At which share of Al replaced by In does the lattice parameter a of AlN (zinc blende) reach 4.40 Å, give or take 0.03 Å? Calculations with optB88-vdW in SIESTA 5.4.2 can answer that. The choice is limited to the settings that can actually be calculated, namely 0, 25, 50, 75 and 100 %.

To begin with, a run at 100 % gives 5.09 Å.
The opening run sat at one end of the range of settings, and its value was too high. With only one direction left to explore, we move to 50 %, which produces 4.73 Å.
On a straight line through the last two points, the target sits at about 4 %. The closest setting available is 0 %, with a result of 4.41 Å.
That is close enough, and the search ends.